We look for the biaxial strain in the (001) plane that brings the volume per atom of TiZnPd2 (P4/mmm) to 15.074 Å³, with a tolerance of 0.030 Å³. Each run uses PET-OMAD-S in UPET. For this task, you pick your runs from 0, +1, +2 and +3 % and from nothing else.

A first calculation at 0 % gives 14.578 Å³. The current value is too low. From physics we know that stretching a crystal usually gives it more volume, so +1 % is the sensible next choice. It yields 14.720 Å³. A linear estimate from the last two runs points to about +3.5 %. You take the closest setting, +3 %, and get 15.085 Å³. This lies within the tolerance, so the search stops.